For TaNbN2 (P31m), the share of Nb replaced by V required for a density of 10.71 g/cm³ within 0.05 g/cm³ is located by successive PBE runs in Quantum ESPRESSO. Calculations are available only at the following settings: 0, 33.3, 66.7 and 100 %.

An initial run at 66.7 % gives 10.43 g/cm³. The value falls short of the target, and the direction of change is not yet known. A run at 100 % gives 10.29 g/cm³.

From a straight line through the last two runs, the target lies at about 0 %. The run at 0 %, the closest available setting, gives 10.86 g/cm³. The linear estimate is 26 %. The nearest setting, 33.3 %, is calculated next and gives 10.62 g/cm³. The search ends without a match. Adjacent settings 0 % and 33.3 % bracket the target of 10.71 g/cm³, yet both results fall outside the tolerance. The nearest result is 10.62 g/cm³, from 33.3 %, and a straight line between the two reaches the target near 21 %.